The aim is to find a crystal among 10 crystals of space group C2/c that contain oxygen whose formation energy is -3.055 eV/atom, accurate to 0.040 eV/atom. Candidates are run one at a time with MACE-MPA-0 in MACE. We already have the volumes per atom of all the candidates from earlier work:

| candidate | volume per atom (Å³) |
|---|---|
| NaTaGeO5 | 13.502 |
| ZrSi2O6 | 13.324 |
| NaScSi2O6 | 11.849 |
| RbNaTiO3 | 15.516 |
| LuTaO4 | 12.001 |
| YTaO4 | 12.664 |
| HfSi2O6 | 12.957 |
| LuYSi2O7 | 13.082 |
| Zn3Sb2O8 | 15.436 |
| Li2ZrO3 | 10.480 |

Earlier results for crystals of space group C2/c that contain oxygen show that those with a larger volume per atom mostly have a higher formation energy, which guides the choice.

The first candidate is NaTaGeO5, and its formation energy comes out as -2.466 eV/atom. Too high, then, so we look for a smaller volume per atom and pick NaScSi2O6 (11.849 Å³). The result is -3.065 eV/atom. The result meets the target of -3.055 eV/atom, so this is the crystal we wanted.